# Finding a crystal of chosen longitudinal speed of sound among crystals that contain cadmium

The aim is to find, among 14 crystals that contain cadmium, one with a longitudinal speed of sound of 4.8 km/s, to within 0.1 km/s. The longitudinal speed of sound is calculated with MACE-MPA-0 in MACE, one candidate at a time. The mean nearest-neighbour distance of each candidate, from earlier calculations, is listed below.

| candidate | mean nearest-neighbour distance (Å) |
|---|---|
| Mg3ZnCd2O6 (Pm) | 2.0276 |
| Cd2SnO4 (spinel) | 2.0987 |
| MgZn3Cd2O6 (C2) | 2.0364 |
| Mg2Cd2SeS3 (Amm2) | 2.5195 |
| MgZnCd2O4 (Cm) | 2.0467 |
| MgCdCu4Si2Se8 (Pm) | 2.3896 |
| CdCuAgSiS4 (I-4) | 2.2852 |
| Mg2CdSe2S (Imm2) | 2.5306 |
| CaCdC2O6 (P2_1/c) | 1.5035 |
| Zn3Cd5S8 (Cm) | 2.4413 |
| In2CdSe4 (I-4) | 2.6507 |
| Ba2CdO3 (Pnma) | 2.4474 |
| Cd4SnTeS4 (R3m) | 2.7971 |
| MgSc2Al2CdO8 (Pm) | 1.9576 |

Earlier results suggest that, within crystals that contain cadmium, the longitudinal speed of sound is mostly lower where the mean nearest-neighbour distance is larger. This informs the next choice.

First comes MgSc2Al2CdO8. Its longitudinal speed of sound is 7.4 km/s.

Too high, so the search moves to a larger mean nearest-neighbour distance and takes Cd4SnTeS4, with 2.7971 Å. The result is 3.8 km/s.

The straight line through the two latest results meets the target at a mean nearest-neighbour distance near 2.5639 Å. The next candidate, Mg2CdSe2S (2.5306 Å), returns 4.4 km/s.

By a linear estimate, the target corresponds to a mean nearest-neighbour distance of about 2.3529 Å. Of the remaining candidates, MgCdCu4Si2Se8 is closest at 2.3896 Å. Its result is 4.1 km/s.

Against the rule of thumb, MgCdCu4Si2Se8 lands further from the target. The mean nearest-neighbour distance alone does not decide the outcome, and the search goes on. As the value is below the target, Cd2SnO4 is chosen next for its smaller mean nearest-neighbour distance of 2.0987 Å. It yields 4.9 km/s.

This crystal is the one sought, and the search ends.